The search covers 9 tin-doped crystals that contain carbon and seeks a substitution energy of 2.01 eV, within 0.20 eV. The substitution energy of each candidate is calculated separately with PET-MAD-S 1.6 in UPET.

The following table reports the distance to the site's neighbours of each candidate from earlier calculations.

| candidate | crystal structure | defect | mean distance to neighbours (Å) |
|---|---|---|---|
| TaNbC2 | Pmma | Sn-doped, cell of 32 atoms | 2.29 |
| HfTa2AlC2 | P-6m2 | Sn-doped, cell of 36 atoms | 3.06 |
| Si5Ge3C2 | Cm | Sn-doped, cell of 30 atoms | 2.46 |
| Zr3NbC4 | R-3m | Sn-doped, cell of 32 atoms | 2.34 |
| Hf5NbC6 | P-3m1 | Sn-doped, cell of 48 atoms | 2.32 |
| Ti3CN2 | P-3m1 | Sn-doped, cell of 24 atoms | 2.17 |
| Ti2CN | P4/mmm | Sn-doped, cell of 32 atoms | 2.21 |
| Si4GeC2 | R3m | Sn-doped, cell of 42 atoms | 2.45 |
| Ta2NbC3 | P-3m1 | Sn-doped, cell of 24 atoms | 2.28 |

For tin-doped crystals that contain carbon, earlier results indicate that the distance to the site's neighbours and the substitution energy mostly move in opposite directions: a larger distance to the site's neighbours tends to accompany a smaller value of substitution energy. The choice of candidates follows this.

The first candidate is Sn-doped Ta2NbC3, with a substitution energy of 4.73 eV. Too high a value calls for a larger distance to the site's neighbours, so Sn-doped Si5Ge3C2 (2.46 Å) follows. It gives 1.41 eV. A straight line through the previous two results reaches the target at a distance to the site's neighbours of about 2.43 Å. Calculating Sn-doped Si4GeC2, the closest remaining candidate at 2.45 Å, gives 1.95 eV. With a value of 1.95 eV, Sn-doped Si4GeC2 meets the target of 2.01 eV. The search took three runs.